Biaxial strain in the (0001) plane needed for a given volume per atom in In2S3 (P-3m1)

Goal: find the biaxial strain in the (0001) plane at which the volume per atom of In2S3 (P-3m1) reaches 22.1 Å³, within 0.1 Å³. Calculations with PET-OMat-S+D3(BJ) in UPET. The grid of settings is fixed at -2, -1, 0, +1 and +2 %, so every run has to use one of these.

First run at 0 % gives 22.3 Å³. As stretching a crystal usually gives it more volume, a value that is too high calls for a step toward -1 %. That run gives 22.0 Å³. Close enough to the target of 22.1 Å³. Search finished. An interpolation puts exactly 22.1 Å³ at roughly -0.67 %.